## Setting the formation energy of Zr2HfTiO8 (C222) by share of O replaced by S

Target: a formation energy of -3.45 eV/atom for Zr2HfTiO8 (C222), to within 0.10 eV/atom, by varying the share of O replaced by S. Calculations were done with PBEsol in Quantum ESPRESSO. Only 0, 25, 50, 75 and 100 % can be used as settings for the runs.

The first run, at 25 %, gives -2.70 eV/atom.
The value is above the target. With only one point the direction is unclear, so a second run at 50 % was made, giving -2.22 eV/atom.
That step went the wrong way, so we tried 0 %, on the other side, which gives -3.43 eV/atom.
That falls within the tolerance, which ends the search after three runs.

The table below summarises each run in turn, in the order carried out.

```
share replaced (%)  formation energy (eV/atom)
25                                       -2.70
50                                       -2.22
0                                        -3.43
```